We look for the biaxial strain in the (100) plane that brings the mean nearest-neighbour distance of ZrHf2Ti2N5 (Imm2) to 2.213 Å. A deviation of 0.001 Å is allowed. The method is MACE-MPA-0, in MACE. We can run the calculation at -1.6, -0.8, 0, +0.8 and +1.6 % only.

First run: -1.6 %. Result: 2.189 Å.

So far the value is too low. Since stretching a crystal usually moves its atoms apart, we move to -0.8 %. The result is 2.199 Å.

From the last two runs, a straight line puts the target at about +0.32 %. The nearest setting is 0 %. There we get 2.205 Å.

The last two runs give a straight line. It reaches the target at about +1.07 %. We run at +0.8 %, the nearest setting, and get 2.211 Å.

Right direction, not far enough. We continue to +1.6 % and get 2.214 Å.

This is within the tolerance. The search ends.

Interpolation between the runs puts exactly 2.213 Å at about +1.333 %.